We are looking for a crystal among 9 crystals that contain antimony whose band gap is 2.5 eV to within 0.1 eV. The band gap is calculated for one candidate after another, using HSEsol in the unnamed plane-wave code. Keep in mind that a different method, PBEsol, was used to relax the crystal structures before these calculations were done. The table below gives the known mean atomic mass of each candidate.

| candidate | structure | mean atomic mass (u) |
|---|---|---|
| AlGa3Sb4 | R3m | 90.4 |
| AlGa3SbAs2P | Cm | 67.3 |
| Al2GaIn2Sb5 | R3m | 96.2 |
| AlGaInSb3 | P3m1 | 96.1 |
| GaSb | zinc blende | 95.7 |
| BiSbO4 | P-4m2 | 65.8 |
| Li3SbO4 | I4/mmm | 25.8 |
| Al3InSb3As | R3m | 79.5 |
| InNi2SbO6 | R3 | 45.0 |

Our choice was guided by earlier results for crystals that contain antimony, which show that those with a higher mean atomic mass mostly have a smaller band gap.

We begin the search with AlGa3SbAs2P and obtain a band gap of 1.1 eV. We need to bring the value up, so the next crystal should have a lower mean atomic mass. We pick Li3SbO4 (25.8 u) and get 3.5 eV. Drawing a straight line through the last two results, we expect the target near a mean atomic mass of 43.1 u. The closest remaining candidate is InNi2SbO6 (45.0 u), which yields 2.5 eV. That matches the target of 2.5 eV, and so this crystal is the one sought. The search took three runs in total.